At which biaxial strain in the (0001) plane does the density of Ba2TaBiO6 (R-3) reach 7.746 g/cm³, to within 0.020 g/cm³? Calculations with revTPSS in VASP can answer that. The search is confined to -2, -1, 0, +1 and +2 %, as these are the only settings at which runs can be made.

To begin with, a calculation at 0 % yields 7.925 g/cm³. The result so far is too high, and physics points the way: stretching a crystal usually lowers its density. Moving accordingly to +2 % gives 7.757 g/cm³. That is within the tolerance, so the search ends after two runs.